Calculations with r2SCAN+rVV10 in the unnamed code determine the biaxial strain in the (001) plane that brings the strain normal to the plane of ZnPdRuPb (P4mm) to 0.92 % within 0.20 %. Calculations can be run at -1.6, -0.8, +0.8 and +1.6 % and at no other settings.

Starting at +1.6 %, the result is -1.57 %. It is known that a crystal that is stretched in a plane usually gets thinner across it. With the value too low, this favours -0.8 %, which gives 0.87 %. The search is complete after two runs, as this result lies within tolerance.